Using VASP with PBEsol, we search for the pressure at which Rb2KNb3O9 (P3m1) reaches a band gap of 1.821 eV, within 0.020 eV. Calculations are available only at the following settings: 0, 3, 6 and 12 GPa.

We start at 0 GPa and obtain 2.293 eV.

Since the first run already sat at one end of the range of settings and its value was too high, the remaining candidates all lie on one side of it. Of these, 3 GPa comes next, and it gives 2.126 eV.

From a straight line through the two most recent results, the target lies at about 8.5 GPa. So the next run is at 6 GPa, the nearest available setting. It gives 1.997 eV.

A linear estimate from the last two runs puts the target at about 10.1 GPa. The nearest setting we can use is 12 GPa, and it gives 1.828 eV.

The result lies within the tolerance, so no further runs are needed.